From 9 aluminium-doped crystals, a crystal with a substitution energy of -0.61 eV, within 0.10 eV, was sought. Each candidate was calculated individually with PBE+D3(BJ) in GPAW 26.7.0. Previously calculated values of the change in volume per atom for the candidates are summarised below.

```
candidate,crystal structure,defect,change in volume (%)
TiSn3Se4S4,P3m1,"Al-doped, cell of 36 atoms",-2.333
PtSeS,P3m1,"Al-doped, cell of 24 atoms",-1.391
Ga4TeSe3,P3m1,"Al-doped, cell of 32 atoms",0.064
In4TeSe2S,P3m1,"Al-doped, cell of 32 atoms",-1.012
WMoTe2S2,P-6m2,"Al-doped, cell of 24 atoms",0.120
SnS2,CdI2 type,"Al-doped, −1.2% biaxial strain in the (0001) plane, cell of 27 atoms",-3.834
TiSn2S6,C2/m,"Al-doped, cell of 27 atoms",-3.701
TaNbSeS3,P3m1,"Al-doped, cell of 24 atoms",0.251
HfSeS,P3m1,"Al-doped, cell of 24 atoms",-2.012
```

Earlier results for aluminium-doped crystals had shown a tendency for those with a larger change in volume per atom to have a higher substitution energy as well, and the search made use of this. Starting with Al-doped TiSn2S6, we obtained -0.91 eV. The next candidate, Al-doped HfSeS, was chosen for its larger change in volume per atom of -2.012 %, because the previous value was too low. It gave 2.77 eV. The result was too high, so a crystal with a smaller change in volume per atom was chosen next: Al-doped TiSn3Se4S4, with a change in volume per atom of -2.333 %. It gave -0.67 eV. With this result, the crystal that was looked for had been found.